For SiGeSe2S2 (C2), we are looking for the strain along [001] under uniaxial stress that gives a volume per atom of 23.06 Å³ within 0.01 Å³. Each run is an LDA calculation in Quantum ESPRESSO 7.5. Runs are only possible at -0.5, 0, +0.5 and +1 %.

The first run, at 0 %, gives 23.10 Å³. So far the result is too high. Since stretching a crystal usually gives it more volume, we moved to −0.5 % next, and that gave 23.04 Å³. Settings −0.5 % and 0 % are neighbours, and the target of 23.06 Å³ lies between their results, but neither result is within the tolerance. The closest is −0.5 %, with 23.04 Å³. A straight line between the two results reaches 23.06 Å³ at about −0.33 %.